The target is a degree of spin polarisation near the Fermi level of 54.65 %, within 2.00 %, among 9 crystals that contain cerium. The degree of spin polarisation near the Fermi level is obtained for one candidate at a time from LDA calculations in FLEUR MaX-R8.1. All values refer to crystal structures that had been relaxed with PBEsol in an earlier step.

The mean atomic mass of each candidate is already known and is listed below.

| candidate | mean atomic mass (u) |
|---|---|
| Ce2CuO4 (I4/mmm) | 58.25 |
| Na3CeF6 (Fm-3m) | 32.31 |
| CeGaO3 (cubic perovskite) | 51.57 |
| CeVO3 (cubic perovskite) | 47.81 |
| Rb3CeF6 (Fm-3m) | 51.05 |
| CeGa2Ni2 (I4/mmm) | 79.39 |
| CePt (Cmcm) | 167.60 |
| Ba2CeRuO6 (Fm-3m) | 61.18 |
| CeTl3F6 (Fm-3m) | 86.72 |

Among crystals that contain cerium, a higher mean atomic mass has mostly gone with a lower degree of spin polarisation near the Fermi level in earlier results, and the search makes use of this.

1. Starting with CeGa2Ni2, the calculation gives a degree of spin polarisation near the Fermi level of 20.94 %.
2. With the value too low, Na3CeF6 is chosen next for its lower mean atomic mass of 32.31 u. Its result is 89.19 %.
3. A straight line through the last two results puts the target at a mean atomic mass of about 56.14 u. Of the remaining candidates, Ce2CuO4 comes nearest (58.25 u), and it gives 74.56 %.
4. With the value too high, Ba2CeRuO6 is chosen next for its higher mean atomic mass of 61.18 u. Its result is 54.33 %.

The search is complete, since this crystal meets the target, 54.65 %.